For Si5SnC6 (P3m1), the aim is to find the strain along [0001] under uniaxial stress at which the volume per atom becomes 11.092 Å³, within 0.020 Å³. This was done with PBEsol, using the unnamed plane-wave code. Keep in mind that we can run it at -4.5, -3, -1.5 and 0 %, and at no other setting.

Starting at 0 %, the result was 11.210 Å³. The value so far is too high. Since stretching a crystal usually gives it more volume, the next setting belongs on the side that corrects this, so I tried -1.5 %, which gives 11.084 Å³. This result is close enough to 11.092 Å³, so no further runs are needed. The search took two runs in total. Between the runs, an interpolation puts exactly 11.092 Å³ at about -1.40 %.